The aim is to find the strain along [001] under uniaxial stress at which the volume per atom of Ni3Sn2Sb2 (C2/m) reaches 17.464 Å³, within 0.020 Å³. This is determined by a series of LDA calculations in the unnamed code. Within this study, a crystal can be evaluated at -3, -1.5, 0, +1.5 and +3 % only.

At 0 %, the initial calculation yields 17.297 Å³. So far the value is too low. It is known that stretching a crystal usually gives it more volume. The search therefore moves to +3 %, and the result is 17.463 Å³. This is within the tolerance around the target, and no further runs are needed. The search required two runs in total.